For ZnGeO3 (R3c), I searched for the strain along [11-20] under uniaxial stress that brings the band gap to 2.40 eV ± 0.01 eV. All runs used r2SCAN in the unnamed plane-wave code. I can only run calculations at the following settings: -2, -1, 0, +1 and +2 %.

I began with a run at -2 %, which gave 2.48 eV. Because the first result was too high at the extreme setting, only one side of the range is left to search. I took 0 % next and obtained 2.46 eV. The value moved the right way, but not enough. The next run, at +1 %, gave 2.40 eV. The result lies within the tolerance of the target, so no further runs are needed.